At which biaxial strain in the (0001) plane does the strain normal to the plane of SiO2 (P6_222) reach −1.20 %, within 0.20 %? This question is answered by calculations with PET-MAD-S 1.6 in UPET 0.3.1. Each run must use one of the following settings: -2, -1, +1 and +2 %.

The first run, at −1 %, gives 1.18 %.

Because the current value is too high and a crystal that is stretched in a plane usually gets thinner across it, the setting is moved accordingly. The run at +1 % gives −1.21 %.

This agrees with the target of −1.20 % within the tolerance, which concludes the search after two runs.

If one interpolates between the runs, the value −1.20 % itself corresponds to a setting of about +0.99 %.